At which biaxial strain in the (001) plane does the density of CeO2 (fluorite) reach 7.34 g/cm³, within 0.01 g/cm³? I answer this with PBEsol calculations in GPAW. The available settings are -1, -0.5, 0, +0.5 and +1 %. I cannot run the calculation at any other value.

I start at 0 %, which gives 7.24 g/cm³.

So far the result has been too low. Stretching a crystal usually lowers its density, which is why I chose -1 % for the next run. The result was 7.34 g/cm³. With that, the target is met and no further runs are needed.